We want to find the share of Mn replaced by Fe at which LiMnAsO4 (Pnma) has a net spin moment per atom of 0.71 μB, give or take 0.01 μB. To get there we run PBE calculations in the unnamed plane-wave code. The settings we can run are 0, 25, 50, 75 and 100 %, and those are the only ones available to us.

First we try 100 %. The result is 0.57 μB.
Since the first run sat at one end of the range and its value was already too low, there is only one direction left to go. So we move to 75 %, which gives 0.61 μB.
We moved in the right direction but fell short. The next run is further on, at 50 %, and gives 0.64 μB.
We keep going in the same direction, to 25 %, since the last step didn't reach the target. The result is 0.68 μB.
Putting a straight line through the last two results puts the target at roughly 6 %. The closest setting is 0 %, and there we get 0.71 μB.
That meets the target: at 0 % the value is 0.71 μB, close enough to 0.71 μB. It took five runs in total.